The task was to find a crystal with a minimum direct gap of 0.51 eV, within 0.07 eV, among 15 crystals that contain gallium. Calculations used rev-vdW-DF2 in VASP 6.6.1, one crystal after another. The table shows the mean nearest-neighbour distance of the candidates, as found in earlier calculations.

| candidate | mean nearest-neighbour distance (Å) |
|---|---|
| GaN5O14 (I-4) | 1.28 |
| AlGa2BN4 (P-42m) | 1.75 |
| Ga3InTe4 (P3m1) | 2.64 |
| Ga2BiBr (R3m) | 2.67 |
| GaB3N4 (Imm2) | 1.51 |
| AlGaO3 (R3m) | 1.86 |
| GaB7N8 (Imm2) | 1.48 |
| AlGa4InN6 (P3m1) | 1.96 |
| YGa2BN4 (P3m1) | 1.84 |
| GaInAsCl (R3m) | 2.62 |
| Ga2TeSe (P6_3mc) | 2.52 |
| GaB3AsN3 (Cm) | 1.57 |
| GaB3P2N2 (Cm) | 1.76 |
| GaBN2 (P3m1) | 1.70 |
| YGa4InN6 (P3m1) | 1.99 |

For crystals that contain gallium, earlier data linked mean nearest-neighbour distance and minimum direct gap. A larger mean nearest-neighbour distance mostly came with a smaller minimum direct gap. That guided which candidate we tried.

1. We started with GaBN2. It gave 0.86 eV.
2. The result was above the target. We chose AlGaO3, whose mean nearest-neighbour distance was larger at 1.86 Å. It gave 1.93 eV.
3. The result for AlGaO3 moved away from the target. This went against the rule of thumb. So mean nearest-neighbour distance was not all that counted. The search went on. With the result above the target, Ga2BiBr follows, having a mean nearest-neighbour distance of 2.67 Å, which is larger. Its result is 0.55 eV.

This was the crystal we were looking for. The search stopped.